The mean nearest-neighbour distance of YNiBi (half-Heusler) was to be brought to 2.754 Å, within 0.004 Å, by choice of the pressure. The runs used PET-MAD-S 1.6 in UPET 0.3.1. Runs were possible only at the following settings: 0, 2, 4 and 8 GPa.

The search began at 0 GPa, which gave 2.795 Å. The value so far was too high. Since pressure usually brings the atoms closer together, the next run used 2 GPa, which gave 2.773 Å.

A linear estimate from the last two runs put the target at about 3.7 GPa. The run was made at 4 GPa, the nearest available, and gave 2.754 Å. At 4 GPa, with 2.754 Å, the target was met after three runs.